## Adjusting the volume per atom of Ta3NbC4 (Pmmm) by strain along [001] under uniaxial stress

For Ta3NbC4 (Pmmm), the task is to locate the strain along [001] under uniaxial stress that gives a volume per atom of 11.18 Å³, with a tolerance of 0.01 Å³. The runs are done with PBE in GPAW 26.7.0. The calculations can only be run at the following settings: -0.75, 0, +0.75 and +1.5 %.

The search begins at 0 %, where the value is 11.22 Å³. Our current result is too high. We know from physics that stretching a crystal usually gives it more volume. This points to -0.75 % as the next setting, and the calculation gives 11.18 Å³. This is within the tolerance of the target, so the search ends here.